### Ba3ZnP2S (P4/mmm): setting band gap by thickness of a film with (110) faces

Ba3ZnP2S (P4/mmm): the thickness of a film with (110) faces that gives a band gap of 0.55 eV within 0.02 eV is sought. Each run uses PBE in Quantum ESPRESSO. Only 6.6, 9.9, 13.2 and 16.5 Å are open for calculation.

The starting run, at 13.2 Å, yields 0.48 eV.

The value is below target. To find the direction, a second run at 9.9 Å gives 0.54 eV.

This is within tolerance of the target, so the search ends.